The task is to find the pressure that brings the volume per atom of Al2CuIr (P4/mmm) to 12.6 Å³, within 0.1 Å³, with PET-MAD-S 1.6 calculations in UPET. Runs could be performed at 0, 2, 4 and 8 GPa and at no other settings.

The initial run at 0 GPa yields 13.2 Å³. The value so far is too high. Since pressure lowers the volume per atom, the next setting is 2 GPa, which gives 13.1 Å³. Continuing in the same direction, the run at 4 GPa gives 12.9 Å³. A linear estimate from the last two runs puts the target near 7.0 GPa. The closest setting available is 8 GPa, which gives 12.6 Å³. This is close enough to the target, and four runs suffice.